For ZrWMo2N4 (P2/m), the pressure is to be found at which the volume per atom equals 10.202 Å³ within 0.008 Å³. To this end, a series of calculations is performed in SIESTA 5.4.2 with AM05. Runs were possible at 0, 1.5, 3 and 4.5 GPa only, and the discussion below is confined to these settings.

The first calculation, at 0 GPa, gives 10.315 Å³. At 1.5 GPa, the calculation gives 10.270 Å³. This setting was selected because the preceding value was too high and because pressure lowers the volume per atom.

Although the change went the right way, it fell short of the target, so the setting is advanced to 4.5 GPa. The result there is 10.186 Å³. The target falls between the values obtained at 1.5 GPa and at 4.5 GPa. A run at 3 GPa, lying between them, yields 10.227 Å³. Although the target of 10.202 Å³ falls between the results obtained for 3 GPa and 4.5 GPa, which are neighbouring settings, neither result lies within the tolerance. Of the two, 4.5 GPa comes closest, giving 10.186 Å³. A straight line drawn between the two results would meet the target at roughly 3.9 GPa.